This entry identifies which of 12 crystals that contain mercury has a volume per atom of 16.707 Å³, within 0.800 Å³. It calculates the volume per atom for one candidate at a time with PBE+D3(BJ) in VASP 6.6.1. The following table lists the mean atomic mass of each candidate, which is already known.

```
candidate   structure  mean atomic mass (u)
CdHg3I3Br5       Pmm2                124.53
GaHgSeS          P3m1                 95.34
ZnHgI4          P-4m2                128.93
HgSCl          P2_1/m                 89.37
HgF2           rutile                 79.53
CdHgAsBr         P3m1                116.96
Hg2PI             R3m                139.76
MgHgI4          P-4m2                122.08
CdHg3I2Br6       Pmm2                120.62
HgSe         wurtzite                139.78
Hg6Si2O7         C2/m                 91.45
Hg2BiBr           R3m                172.52
```

In earlier results for crystals that contain mercury, the volume per atom is mostly larger when the mean atomic mass is higher. The candidates are chosen with this in mind.

The search starts with CdHg3I2Br6, whose volume per atom comes out at 35.176 Å³.

The value is too high, so HgSCl, with a lower mean atomic mass of 89.37 u, comes next and gives 25.143 Å³.

That is too high, so the next candidate has a lower mean atomic mass: HgF2, with a mean atomic mass of 79.53 u. It gives 17.289 Å³.

The search ends here, after three runs, with this crystal as the answer.